Locating the strain along [100] under uniaxial stress at which MgCdSn2O6 (Cm) reaches a target volume per atom

Calculations with PET-OMat-S+D3(BJ) in UPET 0.3.1 determine at which strain along [100] under uniaxial stress the volume per atom of MgCdSn2O6 (Cm) comes to 13.04 Å³ within 0.01 Å³. The available settings are limited to -3, -2, -1 and 0 %.

At 0 %, the first calculation yields 13.10 Å³.

So far the result is too high. From physics, stretching a crystal usually gives it more volume. This points to -1 %, and the run gives 13.05 Å³. With 13.05 Å³ at -1 %, the target of 13.04 Å³ is met.